We look for the strain along [100] under uniaxial stress at which GaAlAs2 (P-4m2) has a density of 4.616 g/cm³, within 0.007 g/cm³, using LDA calculations in GPAW 26.7.0. Calculations are available only at the following settings: -3, -1.5, 0, +1.5 and +3 %.

Starting at +3 %, the run gives 4.514 g/cm³. The value so far is too low. Since stretching a crystal usually lowers its density, the next run moves to 0 %, which gives 4.578 g/cm³. Drawing a straight line through the last two results puts the target near -1.8 %. At the nearest setting, -1.5 %, the result is 4.613 g/cm³. With this value inside the tolerance, no further runs are needed.